Looking for the right net spin moment per atom among films that contain iron

Here we have 14 films that contain iron, and we want the one whose net spin moment per atom is 2.29 μB, within 0.06 μB. We'll compute net spin moment per atom candidate by candidate with PBE in SIESTA 5.4.2. Let's start from what we have: the density of states near the Fermi level of every candidate, known from earlier calculations.

```
candidate       crystal structure                    film  DOS within 0.2 eV of the Fermi level (states/eV per atom)
FePd3(100)                   Pmmn                   8.9 Å                                                      0.803
Fe4Ni(110)                   I4/m                   9.0 Å                                                      1.095
SrFe2As2(100)              I4/mmm                   6.0 Å                                                      0.832
Fe3Ni(111)             Cu3Au type                   4.1 Å                                                      1.118
Fe3C2(110)                 I4/mmm                   6.0 Å                                                      0.677
FeNiB2(010)                  Amm2                   8.7 Å                                                      0.488
Fe2NiPt(010)                 C2/m                   8.0 Å                                                      0.952
FeCo(11-20)                  R-3m                   5.1 Å                                                      1.169
MnFe2Ni(110)                 Pmmm                   4.1 Å                                                      1.148
MnFe2Co2(001)                C2/m                   9.1 Å                                                      0.954
FeCo2Si(110)              Heusler                   7.9 Å                                                      0.549
Mn2Fe3Ni5(110)                  –  9 Å, Mn at the surface                                                      0.846
FeCuSe2(11-20)               P3m1                   3.9 Å                                                      1.217
FeRu(110)               CsCl type                   6.3 Å                                                      1.368
```

For films that contain iron, a higher density of states near the Fermi level has mostly gone with a larger net spin moment per atom in earlier results, so that's a useful guide here.

Starting with FeNiB2(010), the result is 0.36 μB.

Since the result is below the target, we pick FeCo(11-20) with its higher density of states near the Fermi level of 1.169 states/eV per atom. That gives 2.26 μB.

So the search stops here: this crystal is the one, found after two runs.